For TiSnPb2O6 (P4mm), which strain along [110] under uniaxial stress brings the volume per atom to 13.304 Å³, give or take 0.008 Å³? We find out by running PET-MAD-S 1.6 in UPET. Only the settings -1.2, 0, +1.2 and +2.4 % can actually be computed here.

A first run at +2.4 % comes out at 13.361 Å³. We are too high at the moment. Recall that stretching a crystal usually gives it more volume. Following that, we try +1.2 % next, which gives 13.299 Å³. This is within the tolerance, and no further runs are needed.